**A screen of crystals that contain germanium by minimum direct gap**

Among 9 crystals that contain germanium, one was sought with a minimum direct gap of 0.28 eV, within 0.07 eV. The optB88-vdW calculations, run in VASP 6.6.1, took one candidate at a time. All crystal structures had been relaxed beforehand using PBEsol. The known mean atomic mass of the candidates is shown in the following table.

| candidate | structure | mean atomic mass (u) |
|---|---|---|
| SiGeO4 | Pmn2_1 | 27.5 |
| BaLiAgGeSe4 | I-4 | 80.1 |
| GeSnTe2 | R-3m | 111.6 |
| MgGePN | P3m1 | 35.5 |
| Cs2GeI3Cl3 | R3m | 91.7 |
| GeO2 | rutile | 34.9 |
| Rb2Ge2I3Br3 | Cm | 93.7 |
| Si2Ge3Sn | C222 | 65.5 |
| Si5Ge | C2/m | 35.5 |

Among crystals that contain germanium, a higher mean atomic mass had mostly gone together with a smaller minimum direct gap in earlier results. The search made use of this. The calculation for BaLiAgGeSe4, the first candidate, gave 0.67 eV. That was too high, so the next candidate had a higher mean atomic mass: Rb2Ge2I3Br3, with 93.7 u. It gave 0.59 eV. Since the value was above the target, GeSnTe2 was tried next, with a higher mean atomic mass of 111.6 u. The result was 0.25 eV. With that result, the search had found its crystal after three runs.